## Which thickness of a film with (11-20) faces brings GaP (wurtzite) to the desired ionisation energy

For GaP (wurtzite), the aim was to find the thickness of a film with (11-20) faces at which the ionisation energy reaches 5.776 eV, to within 0.020 eV. The calculations were made with PBE+D3(BJ) in VASP 6.6.1. All structures had first been relaxed with PBEsol, and the calculations were made on those. Runs are possible only at the following settings: 3.8, 5.7, 7.7 and 9.6 Å.

The first run, at 9.6 Å, gave 5.447 eV. 7.7 Å was tried next, because the first run, made at the end of the range of settings, gave a value that was too low and left candidates on one side only. It gave 5.529 eV. Since the last step helped but did not go far enough, I continued to 5.7 Å, which gave 5.651 eV. This was a step in the right direction but not a sufficient one, so I went on to 3.8 Å. It gave 5.780 eV. As this is within the tolerance, no further runs were needed. The search took four runs in total.